Finding the biaxial strain in the (0001) plane that gives ScInN2 (R3m) a set longitudinal speed of sound

We calculate the longitudinal speed of sound of ScInN2 (R3m) with PBEsol in Quantum ESPRESSO 7.5 at several values of the biaxial strain in the (0001) plane until it equals 6.13 km/s within 0.01 km/s. Runs can be made at -1.6, -0.8, 0, +0.8 and +1.6 % only.

The first run, at 0 %, gives 6.21 km/s. The value exceeds the target. A second run at +1.6 %, to find the direction, gives 6.09 km/s. Drawing a straight line through the last two results gives roughly +1.07 %. The closest setting, +0.8 %, yields 6.15 km/s. No setting meets the tolerance. +0.8 % and +1.6 % are neighbours whose results bracket 6.13 km/s, and the closer one is +0.8 % (6.15 km/s). Linear interpolation puts the target near +1.07 %.